### Screening crystals of space group Cm for a target band gap

Calculations with PBE+D3(BJ) in GPAW 26.7.0, one candidate at a time, are used to find which of 10 crystals of space group Cm has a band gap of 0.769 eV, allowing 0.100 eV. The crystal structures used here had previously been brought to equilibrium with PBE.

Each candidate comes with a known mean atomic mass, collected in the table below.

| candidate | mean atomic mass (u) |
|---|---|
| Ga3SbAsP | 72.8 |
| Zn2CdHgTe4 | 119.3 |
| AlGa3As3P | 61.5 |
| GaIn2AsP2 | 72.7 |
| Al2SiGeO7 | 24.2 |
| Al3GaO6 | 24.7 |
| MgZn3S4 | 43.6 |
| Ga3In3Sb4AsP | 95.5 |
| AlIn5P6 | 65.6 |
| Al2GaInSb4 | 90.7 |

For crystals of space group Cm, previous calculations show that those with a higher mean atomic mass usually have a smaller band gap, and the search makes use of this trend.

First in line is GaIn2AsP2, with a calculated band gap of 0.000 eV. Since the value is below the target, the search moves to a crystal with a lower mean atomic mass, namely AlGa3As3P (61.5 u), which gives 0.742 eV. That is within the tolerance, so this crystal is the one the search was looking for, found after two runs.